At which pressure does the volume per atom of Ge6Te3Se2S (C2/m) reach 22.753 Å³, within 0.030 Å³? Calculations with PBEsol in VASP answer this. We are restricted to runs at 0, 0.5, 1 and 1.5 GPa.

The first run, at 0 GPa, gives 23.110 Å³. The value so far is too high. Since pressure lowers the volume per atom, the next setting to try is 0.5 GPa, which gives 22.925 Å³. A linear estimate based on the last two runs gives about 0.96 GPa. Running at the nearest setting, 1 GPa, yields 22.746 Å³. This is within the tolerance of the target, so the search ends here.